The work function of MgMnGe (P4/nmm) depends on the thickness of a film with (100) faces. The setting at which it reaches 4.301 eV, within 0.010 eV, is located here by calculations with PBEsol in Quantum ESPRESSO. Only the settings 3.8, 5.7, 7.7 and 9.6 Å are accessible to calculation.

The initial run is made at 3.8 Å. It gives 4.127 eV. The first run used a setting at one end of the available range, and its result was too low. Only settings on one side therefore remain, and the next run uses 5.7 Å, which gives 4.133 eV. Proceeding further in the same direction, the next run is made at 9.6 Å. It gives 4.327 eV. The runs at 5.7 Å and 9.6 Å enclose the target. At 7.7 Å, lying between these settings, the value is 4.295 eV. This result agrees with the target of 4.301 eV within the tolerance, and the search ends after four runs.